The aim here is to find the biaxial strain in the (001) plane at which the volume per atom of Rb2BrCl (P4/mmm) equals 35.32 Å³ to within 0.10 Å³. The calculations use PBE as implemented in Quantum ESPRESSO. Calculations are available only at -1.5, 0, +1.5 and +3 %.

A first calculation at 0 % yields 34.44 Å³. So far the value is too low. It is known that stretching a crystal usually gives it more volume. The next run accordingly used +1.5 % and obtained 35.36 Å³.

With this result inside the tolerance, the search is complete. An interpolation between the calculated points puts exactly 35.32 Å³ at about +1.43 %.